For NaPO3 (R-3c), the minimum direct gap should reach 4.562 eV, give or take 0.020 eV. The setting varied is the biaxial strain in the (0001) plane, and each run uses r2SCAN in VASP. Runs are available only at the following settings: -3, -1.5, 0, +1.5 and +3 %.

The first run, at 0 %, gives 4.494 eV. Too low so far. To find out which way to move, a second run is done at +3 %, with a result of 4.329 eV. Drawing a straight line through the last two results puts the target near −1.2 %. The closest setting on offer is −1.5 %, and it gives 4.569 eV. With 4.569 eV at −1.5 %, the target of 4.562 eV is met, after three runs in total.